The aim is to find, by calculation with PBE in GPAW 26.7.0, the thickness of a film with (010) faces for which the surface energy of AlAu (P2_1/m) equals 0.88 J/m² within 0.01 J/m². Calculations are available at 3.5, 5.2, 7 and 8.7 Å and at no other settings.

A first calculation is made at 8.7 Å and returns 1.01 J/m². Too high a value from the first run, made at the end of the available range, leaves only one direction open. The next run therefore uses 7 Å and gives 0.99 J/m². The last step went in the right direction but not far enough, so the next run goes further, to 5.2 Å. It gives 0.95 J/m². Since the value moved towards the target without getting there, 3.5 Å, further in the same direction, is tried next and gives 0.88 J/m². With this result inside the tolerance, the search stops here, having taken four runs.